At which pressure does the volume per atom of Ca2GeSnF8 (P4mm) reach 12.399 Å³, within 0.040 Å³? Calculations with LDA in SIESTA 5.4.2 answer this. Calculations are available only at the following settings: 0, 1, 2, 3 and 4 GPa.

We start at 0 GPa and obtain 13.066 Å³. The value so far is too high. Since pressure lowers the volume per atom, the next run moves to 2 GPa, which gives 12.564 Å³. A straight line through the last two runs reaches the target at about 2.7 GPa. The nearest available setting is 3 GPa, which gives 12.374 Å³. The result is close enough to the target of 12.399 Å³, and the search stops here.